Calculations with MACE-MPA-0 in MACE tell us at which share of Ba replaced by Ca the lattice parameter a of Ba2PdO3 (Immm) equals 3.80 Å within 0.03 Å. Only the settings 0, 25, 50, 75 and 100 % are available for a run, and the search stays within them.

We start at 100 % and obtain 3.29 Å. The search starts at the end of the available range, but the value there is too low. As a result, every remaining candidate lies on one side, and 75 % comes next. It yields 3.60 Å. A linear estimate from the last two runs puts the target near 59 %. We run the nearest available setting, 50 %, and obtain 3.66 Å.

We continue in the same direction to 0 %, since the last step did not go far enough. The result is 3.89 Å. The last two runs, joined by a straight line, point to about 20 %. At 25 %, the nearest available setting, we find 3.80 Å. That is close enough to the target of 3.80 Å, and the search ends here.

The next table sums up the runs in the order in which the text describes them.

| share replaced (%) | a (Å) |
|---|---|
| 100 | 3.29 |
| 75 | 3.60 |
| 50 | 3.66 |
| 0 | 3.89 |
| 25 | 3.80 |